The question here is which of 8 crystals of space group P422 has a formation energy of -2.6104 eV/atom, within 0.1000 eV/atom. The formation energy was calculated with PBE in Quantum ESPRESSO, for one candidate at a time. The following table lists the volume per atom of each candidate, taken from earlier calculations.

```
candidate   volume per atom (Å³)
TaNbTe8                    30.56
HfTi2MoO8                  10.29
HfTi2GeO8                  10.15
HfTi2RuO8                  10.06
NbSbTe8                    35.05
HfTi2VO8                   10.04
TaNbSe8                    23.26
Mn2In8CuAu                 21.35
```

Among crystals of space group P422, a larger volume per atom mostly goes with a higher formation energy, according to earlier results. This guides which candidate to try next.

For the first candidate, HfTi2VO8, the calculation yields a formation energy of -2.8207 eV/atom. This is below the target, so we turned to HfTi2MoO8, whose volume per atom of 10.29 Å³ is larger. Its result is -2.6894 eV/atom. This crystal therefore meets the requirement, and no further candidates need to be calculated.